Using r2SCAN in VASP 6.6.1, runs on InS (single layer) are made at several values of biaxial strain in its plane until the ionisation energy comes to 6.47 eV, within 0.02 eV. The crystal structures were relaxed beforehand with PBEsol. Only the settings 0, +1.5, +3 and +6 % were available for the calculations.

Starting at 0 %, the calculation yielded 6.68 eV. Because the first run was made at the extreme setting and its result was too high, the search can proceed in one direction only. The run at +1.5 % followed and gave 6.57 eV. A linear estimate from the last two results places the target near +2.9 %. The run at +3 %, the closest setting available, gave 6.47 eV. The result agrees with the target of 6.47 eV within the tolerance, so no further runs are needed. The search took three runs.

The table below records each of these runs in the sequence in which it was performed.

| strain (%) | ionisation energy (eV) |
|---|---|
| 0 | 6.68 |
| 1.5 | 6.57 |
| 3 | 6.47 |